At which pressure does InTlPN (R3m) attain a lattice parameter a of 3.846 Å, within 0.005 Å? The question was addressed by a series of PBEsol calculations in the unnamed plane-wave code. The runs are restricted to the settings 0, 1.5, 3 and 6 GPa.

At 1.5 GPa, the first calculation yielded 3.817 Å.

Because pressure usually shortens the lattice parameters, a result that is too low indicates on which side the next setting lies. 0 GPa was therefore run, giving 3.843 Å.

The target of 3.846 Å is thereby met within the tolerance, and the search was stopped.